We sought the share of N replaced by As at which the density of ScAlIn4N6 (P3m1) reaches 5.648 g/cm³ to within 0.050 g/cm³, using r2SCAN calculations in the unnamed code. Runs are available at 0, 33.3, 66.7, 83.3 and 100 % and at no other settings.

The first run was performed at 66.7 % and gave 5.236 g/cm³.
With the value too low and only one run available, the direction was uncertain, so a second calculation was carried out at 100 %. It gave 4.931 g/cm³.
A linear estimate based on the last two runs places the target near 22 %. We therefore calculated at 33.3 %, the closest available setting, and obtained 5.642 g/cm³.
The result is within the tolerance, and no further runs were needed. In total the search took three runs.